Screening crystals of 5 elements for a target band gap

Which of 12 crystals of 5 elements has a band gap of 0.83 eV, to within 0.10 eV? To answer this, candidates are calculated one after another with PBEsol in VASP.

The candidates and their mean nearest-neighbour distance, as known from earlier calculations, are given in the table below.

```
candidate             mean nearest-neighbour distance (Å)
KHfTiBiO6 (F-43m)                                  2.1250
Ca2MgAs2H4O10 (P-1)                                1.5579
ZnBeGaCuS4 (I-4)                                   2.1782
Al3GaIn2SbAs5 (Cm)                                 2.4986
YSc2Ga4InN8 (I-4m2)                                2.0160
AlIn7Sb3As2P3 (Pm)                                 2.5635
Ga2In4Sb3AsP2 (P1)                                 2.5196
Cs2Rb2CuIrC4 (P3m1)                                2.1836
HfSi2Ge4SnO16 (C2/m)                               1.8678
CsKTlAgCl6 (P4/nmm)                                2.8027
CaMgSnPBr3 (Pmmm)                                  2.8310
HfSi2Ge2Sn3O16 (P1)                                1.7343
```

Since earlier results for crystals of 5 elements show a smaller band gap mostly where the mean nearest-neighbour distance is larger, the candidates are chosen with this in view.

1. The first calculation, for CaMgSnPBr3, gives 0.00 eV.
2. This is too low, so a crystal with a smaller mean nearest-neighbour distance is taken next. The choice is AlIn7Sb3As2P3, with a mean nearest-neighbour distance of 2.5635 Å, and it gives 0.00 eV.
3. Since the result is too low, the search moves to a smaller mean nearest-neighbour distance. The candidate Cs2Rb2CuIrC4, whose mean nearest-neighbour distance is 2.1836 Å, gives 0.83 eV.

Accordingly, this is the crystal sought, and the search is concluded.